I looked for the biaxial strain in the (0001) plane at which NiAs (NiAs type) has a volume per atom of 14.342 Å³, allowing 0.020 Å³ either way, and used PBE in the unnamed code for every run. The settings are limited to -2.4, -1.6, -0.8 and 0 %, so any run has to use one of them.

At 0 %, the first run gave 14.535 Å³. The current value is too high. Stretching a crystal usually gives it more volume, so I chose -1.6 % as the next setting. It gave 14.293 Å³. The runs at -1.6 % and 0 % bracket the target. I tried -0.8 %, in between, and got 14.412 Å³. This search ended without a match. -1.6 % and -0.8 % are next to each other among the available settings, and their results enclose 14.342 Å³, yet both fall outside the tolerance. I record -1.6 % as the closest, with 14.293 Å³. Interpolating linearly between them puts the target at about -1.27 %.

I collect all the runs from this section in the following table, in the order in which they were made.

| strain (%) | volume per atom (Å³) |
|---|---|
| 0 | 14.535 |
| -1.6 | 14.293 |
| -0.8 | 14.412 |